Finding a crystal with a chosen mean nearest-neighbour distance among crystals of space group P-3m1

The search looks among 12 crystals of space group P-3m1 for one with a mean nearest-neighbour distance of 2.110 Å, to within 0.030 Å. Candidates are calculated one after the other with r2SCAN in the unnamed code.

Below, each candidate is listed with its mean atomic mass, which is known beforehand.

| candidate | mean atomic mass (u) |
|---|---|
| Ti3Al2Mo | 49 |
| SrCu2Sb2 | 92 |
| Hf8Mo4CN3 | 117 |
| La2YAl3O9 | 39 |
| CuAg5Sn6 | 110 |
| TiAl3Ni2 | 41 |
| InAuPd2 | 131 |
| TaMo2C2N | 68 |
| ScInW2O8 | 55 |
| ZnMoN2 | 47 |
| Ti2TaC2N | 52 |
| AlCu2Ag | 65 |

Among crystals of space group P-3m1, a higher mean atomic mass has mostly gone with a larger mean nearest-neighbour distance in earlier results, and the search uses this as a guide.

1. The search starts with Hf8Mo4CN3, whose mean nearest-neighbour distance comes out as 2.424 Å.
2. The result is above the target. The next candidate, SrCu2Sb2, has a lower mean atomic mass of 92 u and gives 2.735 Å.
3. Contrary to the rule of thumb, SrCu2Sb2 took the value further from the target. The mean atomic mass is evidently not the only factor, and the search goes on. To bring the value down, a crystal with a lower mean atomic mass is chosen: La2YAl3O9, at 39 u. It gives 2.026 Å.
4. A straight line through the last two results puts the target at a mean atomic mass of about 45 u. Among the crystals left, ZnMoN2 comes nearest, at 47 u, and gives 2.091 Å.

With this result the target is met, and the search among the crystals is complete.